This section seeks the biaxial strain in the (0001) plane that brings the mean nearest-neighbour distance of SiGe15 (P3m1) to 2.464 Å, within 0.003 Å. The calculations are done with PBE in GPAW. Within this work, runs are possible at -2.4, -1.2, 0, +1.2 and +2.4 % and at no other settings.

A first run is made at 0 % and gives 2.483 Å.

It is known that stretching a crystal usually moves its atoms apart. With the present value too high, the next run therefore uses -2.4 %, which yields 2.446 Å.

The last two runs, joined by a straight line, place the target at about -1.2 %. At -1.2 %, the nearest setting to that, the result is 2.465 Å.

This is within the tolerance, so the search ends here.